# Finding the biaxial strain in the (010) plane that gives Al2CuIr (Cmme) a target volume per atom

The aim of this search is to find the biaxial strain in the (010) plane at which the volume per atom of Al2CuIr (Cmme) reaches 13.27 Å³, within 0.03 Å³. Each run is a PBEsol calculation in VASP. No run can be made at settings other than -1.2, 0, +1.2 and +2.4 %.

The starting point is −1.2 %, and the result there is 13.03 Å³.

The next setting follows from the fact that stretching a crystal usually gives it more volume. Since the value so far is too low, the run is made at +1.2 %, and the result is 13.48 Å³.

The last two results define a straight line that reaches the target at about +0.1 %. Since the closest setting available is 0 %, the next run uses it and gives 13.26 Å³.

This value matches 13.27 Å³ within the tolerance, which ends the search.

Each run mentioned above is summarised in the table that follows, in the order it was made.

```
strain (%)  volume per atom (Å³)
−1.2                       13.03
1.2                        13.48
0                          13.26
```